At which biaxial strain in the (0001) plane does the Fermi velocity of FeNi3 (R-3m) come to 2.81 ×10⁵ m/s, within 0.01 ×10⁵ m/s? This is determined by calculations with PBE in FLEUR. Prior to these calculations, all structures had been relaxed with PBEsol. The search is confined to -1.5, 0, +1.5 and +3 %, since runs are possible at these settings only.

The first run, at 0 %, gives 2.75 ×10⁵ m/s.
The value falls short of the target. To establish which way to go, a run at +3 % follows. It gives 2.59 ×10⁵ m/s.
A straight line through the two latest points meets the target near −1.1 %, so −1.5 % is chosen. Result: 2.82 ×10⁵ m/s.
That meets the target of 2.81 ×10⁵ m/s within the set tolerance, so no further runs are needed.